# Screening crystals of space group Pmn2_1 that contain carbon by density

We search among 13 crystals of space group Pmn2_1 that contain carbon for one with a density of 2.5 g/cm³ within 0.4 g/cm³, computing one candidate at a time with PBE in VASP. For each candidate we already know the mean atomic mass, given below:

```
candidate	mean atomic mass (u)
Co2SeC	52.21
NbMoCN	53.72
Ru2B3C	41.10
Si3C	24.07
Os2B3C	70.82
Si2GeC	35.20
Ni2W2CS	88.19
Co2CS	40.48
CrTeC	63.87
Zn6TeCN2	55.99
Co2W2CS	88.27
Co2TeC	64.37
VWC	82.26
```

Earlier results for crystals of space group Pmn2_1 that contain carbon show that those with a higher mean atomic mass mostly have a higher density. This guides the choice of the next candidate.

For Co2SeC, the first candidate, we obtain a density of 7.2 g/cm³. This is too high, so we take a crystal with a lower mean atomic mass next: Si3C, whose mean atomic mass is 24.07 u. It gives 2.7 g/cm³. That is within the tolerance, so the search has found its crystal.